Selection of crystals of three elements by formation energy

The question was which of 10 crystals of three elements had a formation energy of -0.3951 eV/atom, within 0.0700 eV/atom. It was answered by PBEsol calculations in GPAW, one candidate after another. Values of the mean nearest-neighbour distance were available from earlier calculations for all candidates. They are collected in the table below.

| candidate | mean nearest-neighbour distance (Å) |
|---|---|
| In4As3P (Amm2) | 2.59 |
| SiGeO4 (C2) | 1.69 |
| HgPb2S3 (Immm) | 2.79 |
| Ta3NbC2 (C2/m) | 2.18 |
| Al5SbAs4 (Imm2) | 2.48 |
| MgCd2Pb (P6_3/mmc) | 2.96 |
| Bi2AsTe3 (P-3m1) | 3.07 |
| ZrNb3N4 (Pmm2) | 2.19 |
| Hf4CN2 (I4/mmm) | 2.23 |
| MgFeO2 (R-3m) | 2.10 |

For crystals of three elements, earlier results indicated that the formation energy is mostly higher where the mean nearest-neighbour distance is larger. This was used to pick candidates.

1. The search started from Bi2AsTe3, which gave -0.0104 eV/atom.
2. To bring the value down, a smaller mean nearest-neighbour distance was needed. HgPb2S3, with a mean nearest-neighbour distance of 2.79 Å, came next and gave -0.3891 eV/atom.

This was the crystal that had been looked for, and the search ended after two runs.